The formation energy of SiGe (Cm) is to be brought to 0.1027 eV/atom (tolerance 0.0030 eV/atom) by varying the share of Ge replaced by Sn. Each run uses PBEsol in GPAW 26.7.0. Only the following settings are open for runs: 0, 33.3, 66.7, 83.3 and 100 %.

First run at 33.3 %: 0.0788 eV/atom.

The value is below the target, and the direction is not yet known. Second run at 83.3 % gives 0.1017 eV/atom. The target was 0.1027 eV/atom, and this result is within tolerance. Done.